Which of 11 crystals that contain phosphorus reaches a band gap of 2.658 eV, within 0.080 eV? We answer by computing candidates in turn with GFN1-xTB in tblite 0.8.0.

Known values of the volume per atom, from earlier calculations, are listed for each candidate in the table.

| candidate | structure | volume per atom (Å³) |
|---|---|---|
| GaB5P2N4 | Amm2 | 12.087 |
| B7P3N4 | R3m | 8.439 |
| B2AsP | Pm | 12.509 |
| B3AsP2 | P3m1 | 12.325 |
| B4P3N | Cm | 10.433 |
| GaB3P4 | P-43m | 14.621 |
| B3AsP2 | Imm2 | 12.334 |
| B7P2N5 | I-4m2 | 7.501 |
| PdB3P3 | Amm2 | 16.416 |
| BP | zinc blende | 11.969 |
| B2PN | Pm | 12.297 |

Earlier results for crystals that contain phosphorus show that a larger volume per atom mostly goes with a smaller band gap. This trend guides the choice of candidates.

The search begins with B3AsP2 (P3m1). Its band gap is 1.806 eV.

The value lies below the target, so we move to a smaller volume per atom. B4P3N has 10.433 Å³ and gives 1.224 eV.

B4P3N does not follow the trend. Its result moves away from the target, so the volume per atom is not the sole guide. The search goes on. Since the value is below the target, we try B7P2N5, with a smaller volume per atom of 7.501 Å³. This gives 2.611 eV.

This lies within the tolerance, so this crystal is the one looked for.